Search for the biaxial strain in the (001) plane that gives Ru2Br3Cl3 (Amm2) a target volume per atom

At which biaxial strain in the (001) plane does Ru2Br3Cl3 (Amm2) have a volume per atom of 25.3 Å³? A deviation of up to 0.1 Å³ is accepted. The search uses rVV10 calculations run in the unnamed plane-wave code. The set of accessible settings is limited to 0, +0.8, +1.6 and +2.4 %.

At 0 %, the first run gives 24.6 Å³. The last result was too low. It follows from physics that stretching a crystal usually gives it more volume. The search accordingly proceeds to +0.8 %. The run gives 24.8 Å³. The last two results define a straight line. It meets the target near +2.80 %. The next run is at +2.4 %, the nearest available setting, and gives 25.4 Å³. The setting +2.4 % gives 25.4 Å³. The target is met after three runs.